### Biaxial strain in the (0001) plane required for a target in-plane stress in NiPdO2 (R-3m)

For NiPdO2 (R-3m), runs with r2SCAN+SOC in the unnamed code were used to locate the biaxial strain in the (0001) plane that gives an in-plane stress of 3.3 GPa ± 0.3 GPa. The search is restricted to the computed settings, namely -1, -0.5, +0.5 and +1 %.

At −0.5 %, the initial calculation yields −1.7 GPa. As more stretching needs more tensile stress, and the value obtained so far was too low, the search continued with +1 %. The result was 3.2 GPa. The result is close enough to 3.3 GPa, so no further runs are needed. The search took two runs.